## On the pressure required for a given density of NaNbSO2 (P4/mmm)

The aim was a density of 4.174 g/cm³ for NaNbSO2 (P4/mmm), to within 0.020 g/cm³, by adjusting the pressure. The calculations used PBEsol in the unnamed plane-wave code. The available settings are limited to 0, 5, 10, 15 and 20 GPa, so the answer has to be taken from among these.

At 0 GPa, the calculation gives 3.925 g/cm³. At this point the result is too low. It is known that pressure raises the density, so the search moves to 10 GPa. This gives 4.181 g/cm³.

That is close enough to the target of 4.174 g/cm³, and the search concludes after two runs. Exactly 4.174 g/cm³ would be expected at about 9.73 GPa, by interpolation between the runs.